Runs with PBE in GPAW were used to locate the share of Sn replaced by Si at which the volume per atom of Sn (I4_1/amd) equals 27.320 Å³ to within 0.300 Å³. Calculations can only be done at 0, 12.5, 50, 75 and 100 %.

The first run, at 12.5 %, gives 26.747 Å³. This falls short of the target. A second run at 50 % is needed to see which way to move, and it gives 21.881 Å³. That moved away from the target, so I switched to 0 %, on the opposite side, which gives 28.178 Å³. The target of 27.320 Å³ lies between the results for the neighbouring settings 0 % and 12.5 %, but neither is within the tolerance. The closer one is 12.5 %, at 26.747 Å³. A straight line between the two results reaches the target at about 7 %.